### Finding the biaxial strain in the (001) plane that gives Ba3HfSn2O9 (P4/mmm) a chosen mean nearest-neighbour distance

We want to know at which biaxial strain in the (001) plane the mean nearest-neighbour distance of Ba3HfSn2O9 (P4/mmm) comes to 2.2550 Å, allowing a deviation of 0.0020 Å. Calculations with PET-OMat-S in UPET 0.3.1 give the answer. Keep in mind that the settings are fixed in advance. Only -3, -2, -1 and 0 % can be used.

The first run, at 0 %, gives 2.2661 Å.

We know that stretching a crystal usually moves its atoms apart. With the current value too high, this points to -1 % as the next setting, which gives 2.2556 Å. This is within the tolerance, so the search ends after two runs.